Which of 10 crystals of space group I-4m2 has a band gap of 1.1 eV within 0.1 eV? To answer this, candidates were calculated one after another using PBE as implemented in CP2K 2026.2. Earlier calculations provide the mean nearest-neighbour distance for every candidate. These values are collected in the following table.

| candidate | mean nearest-neighbour distance (Å) |
|---|---|
| InSi | 2.798 |
| Al2GaAs2P | 2.443 |
| Si2Sn | 2.516 |
| B3Sb2P | 2.157 |
| PdSiGe | 2.642 |
| TiSi2SnO8 | 1.714 |
| NbNiSi2 | 2.519 |
| GePb | 2.993 |
| ZrHfGe2O8 | 1.831 |
| YTi2TaO8 | 1.875 |

Earlier results for crystals of space group I-4m2 show that those with a larger mean nearest-neighbour distance mostly have a smaller band gap, and this trend was used to guide the choice of candidates.

The calculation for ZrHfGe2O8, the first candidate, gives 3.9 eV. Being above the target, this result points to a larger mean nearest-neighbour distance. PdSiGe, with 2.642 Å, was therefore calculated next and gives 0.0 eV. Joining the last two points by a straight line suggests a mean nearest-neighbour distance of roughly 2.413 Å. We therefore calculated Al2GaAs2P (2.443 Å), the closest of those left, obtaining 1.3 eV. A straight line through the last two results puts the target at a mean nearest-neighbour distance of about 2.474 Å. Of the remaining candidates, Si2Sn comes closest (2.516 Å), and it gives 0.3 eV. The search ended without success. Judging from the values already computed and from the rule by which candidates were chosen, a suitable crystal would have its mean nearest-neighbour distance in the range 2.443 Å to 2.516 Å. No remaining candidate meets this condition. Of those calculated, Al2GaAs2P came closest, at 1.3 eV.